# Finding the biaxial strain in the (001) plane that gives TiZnO3 (Pna2_1) a chosen density

At which biaxial strain in the (001) plane does the density of TiZnO3 (Pna2_1) come to 5.044 g/cm³? The tolerance is 0.010 g/cm³. To answer this, I ran PBE calculations in Quantum ESPRESSO 7.5. The set of possible settings is -1.5, 0, +1.5 and +3 %, and no others can be run.

The first calculation is at 0 %. The result is 5.154 g/cm³. So far the result is too high. Since stretching a crystal usually lowers its density, the next setting should be +1.5 %. The run with +1.5 % gives 5.042 g/cm³. This value is close enough to 5.044 g/cm³. No further runs are needed. Interpolation between the runs suggests that 5.044 g/cm³ is reached exactly at about +1.47 %.